Picking a crystal from crystals of space group Cmmm to match a set band gap

Question: which of these 10 crystals of space group Cmmm reaches a band gap of 1.838 eV, within 0.100 eV? I answer it by calculating candidates one by one with PBE in GPAW. I took the crystal structures from earlier relaxations with PBEsol.

The mean atomic mass of each candidate is already known and listed below.

| candidate | mean atomic mass (u) |
|---|---|
| TiSnO4 | 38.43 |
| Hf3SiO8 | 57.63 |
| Y3AlN4 | 43.72 |
| FeCo2Sn3 | 88.31 |
| Hf2SiGeO8 | 48.81 |
| HfTiGe2 | 92.90 |
| BaTi3Pb2O9 | 55.95 |
| ScTaO4 | 48.32 |
| VSnS4 | 49.65 |
| RuWMoB2 | 80.50 |

Among crystals of space group Cmmm, a higher mean atomic mass has mostly gone with a smaller band gap in earlier results, and this guides my choice.

I begin with BaTi3Pb2O9 and get a band gap of 1.674 eV. To bring the value up I need a lower mean atomic mass, so I calculate VSnS4 (49.65 u) and find 0.000 eV. This is against the rule of thumb: VSnS4 lies further from the target. Other factors besides the mean atomic mass matter, so I keep searching. Since that falls short, I pick TiSnO4, with the lower mean atomic mass of 38.43 u. Its result is 1.782 eV. This crystal meets the requirement, and the search ends.